Among 12 crystals that contain hafnium, we look for one whose mean nearest-neighbour distance is 3.18 Å, to within 0.03 Å. Each candidate is calculated separately with PBE, using GPAW 26.7.0. We already know the mean atomic mass of each crystal, and the table gives these values.

| candidate | mean atomic mass (u) |
|---|---|
| ZrHf3CN3 (I4mm) | 85.1 |
| HfSi4C5 (R3m) | 35.1 |
| HfGeO4 (Pnc2) | 52.5 |
| HfTi2N3 (P-3m1) | 52.7 |
| SrHfO3 (I4/mcm) | 62.8 |
| HfCrGa4 (Pmmm) | 84.9 |
| HfFeCo3Ni3 (P4mm) | 73.4 |
| Cs2HfI6 (Fm-3m) | 134.0 |
| HfTl2As2S6 (P-3) | 84.5 |
| HfTi3Si8 (Amm2) | 45.6 |
| Zr2HfNbS8 (C222) | 59.2 |
| HfAl2PbO6 (Imm2) | 53.6 |

Earlier results for crystals that contain hafnium show that those with a higher mean atomic mass mostly have a larger mean nearest-neighbour distance. We use this to guide the choice of candidates. The first candidate is HfAl2PbO6, and its mean nearest-neighbour distance comes out as 1.99 Å. Since the value is too low, the next candidate should have a higher mean atomic mass. We take Cs2HfI6, with 134.0 u, which gives 3.17 Å. The result lies within the tolerance, which makes this the crystal sought. No further candidates need to be checked.